Calculations with PBE in Quantum ESPRESSO, one candidate at a time, are to find which of 12 crystals of space group Pmm2 that contain antimony has a mean nearest-neighbour distance of 2.72 Å within 0.02 Å.

Each candidate's mean atomic mass, known beforehand, is given below.

```
candidate     mean atomic mass (u)
Al4SbAsP2                       46
Cd3Pt3SnSb                     145
ZrSbS2                          69
AlGaIn2Sb4                     102
GaInSbP                         84
Ga3InSbAs3                      84
Al3SbAsP3                       46
GaInSbN                         80
Al2In2Sb2AsP                    79
LiAgSnSbAs                      86
InBSbP                          70
In3Au3Sb2                      147
```

Since earlier results for crystals of space group Pmm2 that contain antimony mostly pair a higher mean atomic mass with a larger mean nearest-neighbour distance, the search is steered accordingly. First, AlGaIn2Sb4 is calculated, giving 2.75 Å. Since the result is too high, LiAgSnSbAs is taken next, with its lower mean atomic mass of 86 u. It gives 2.71 Å. This crystal is therefore the one sought, found after two runs.